Which biaxial strain in the (10-10) plane gives Zn4CdS5 (R3m) the density we want

The question here is at which biaxial strain in the (10-10) plane the density of Zn4CdS5 (R3m) reaches 4.296 g/cm³, within 0.010 g/cm³. We answer it with PBE calculations in SIESTA. Only a fixed set of settings is available for runs, namely -2.4, -1.2, 0, +1.2 and +2.4 %.

Our first run is at 0 %, with a result of 4.220 g/cm³. Given that stretching a crystal usually lowers its density, and with the last value too low, the search moves on to -2.4 %. That run gives 4.325 g/cm³. From a straight line through the last two points, the target should be at roughly -1.7 %. At -1.2 %, the nearest setting, we get 4.277 g/cm³. Between the neighbouring settings -2.4 % and -1.2 %, the result passes 4.296 g/cm³, but neither run is close enough to count. The best we have is -1.2 %, with 4.277 g/cm³. If the result changed linearly between the two, the target would be reached at about -1.7 %.